## Finding the right pressure for a chosen density in AgInTe2 (I-42d)

At which pressure does the density of AgInTe2 (I-42d) reach 6.25 g/cm³, within 0.02 g/cm³? Calculations with PBEsol in VASP 6.6.1 can answer this. Runs were possible at a fixed set of settings only. These were 0, 1, 2, 3 and 4 GPa.

At 0 GPa, the calculation gives 6.01 g/cm³.

The search tries 1 GPa next and gets 6.14 g/cm³. The reason for this choice is simple. The value was too low, and pressure raises the density.

Fitting a straight line to the last two runs gives about 1.8 GPa. So the next run is at 2 GPa. It gives 6.26 g/cm³.

This is close enough. At 2 GPa, the value is 6.26 g/cm³. The search took three runs.

The following table gathers the runs described above, in the order they were done.

```json
[
  {"pressure (GPa)": 0, "density (g/cm³)": 6.01},
  {"pressure (GPa)": 1, "density (g/cm³)": 6.14},
  {"pressure (GPa)": 2, "density (g/cm³)": 6.26}
]
```